### Finding the wanted effective electron mass among crystals of three elements

I search 12 crystals of three elements for an effective electron mass of 0.45 mₑ, within 0.04 mₑ. Each candidate gets its own r2SCAN calculation in the unnamed code. The minimum direct gap of each candidate is known from earlier calculations and appears in the table below.

| candidate | minimum direct gap (eV) |
|---|---|
| In3AsP2 (I-4m2) | 0.68 |
| LuIn3C3 (P6_3/mmc) | 0.48 |
| In4AsP3 (R3m) | 0.68 |
| SrPbO3 (I4/mcm) | 0.40 |
| SnSiO4 (F-43m) | 3.75 |
| BaSiO3 (cubic perovskite) | 2.30 |
| SrCaF4 (P4/mmm) | 7.63 |
| ScAlO3 (R-3c) | 4.51 |
| KLuTe2 (R-3m) | 2.72 |
| LiNbS3 (R3c) | 1.28 |
| AlIn6Sb7 (R3) | 0.30 |
| Li2PbF6 (P321) | 4.15 |

The choice follows a trend from earlier results for crystals of three elements: a larger minimum direct gap mostly comes with a larger effective electron mass. My first calculation is for Li2PbF6 and gives 0.96 mₑ. Since the result lies above the target, I pick BaSiO3, whose minimum direct gap is smaller at 2.30 eV. It gives 0.25 mₑ. Going by a straight line through the last two results, the target lies near a minimum direct gap of 2.82 eV. The closest remaining candidate is KLuTe2, at 2.72 eV, which gives 0.46 mₑ. That is within the tolerance, so this is the crystal the search was for.